Finding the strain along [100] under uniaxial stress that gives SiO2 (rutile) a wanted volume per atom

Calculations with BKS in LAMMPS are used to determine the strain along [100] under uniaxial stress at which the volume per atom of SiO2 (rutile) comes to 7.515 Å³, within a tolerance of 0.005 Å³. For this question we are restricted to runs at -3, -2, -1 and 0 %.

We begin at 0 %, where the calculation yields 7.625 Å³. The result up to this point is too high. It is known that stretching a crystal usually gives it more volume, so the setting has to be shifted accordingly, and with -1 % the calculation gives 7.588 Å³. If the last two results are joined by a straight line, the target falls at about -3.0 %. The closest setting on offer is -3 %, which gives 7.516 Å³. Since this is within the tolerance, no further runs are needed, and the search ends after three runs.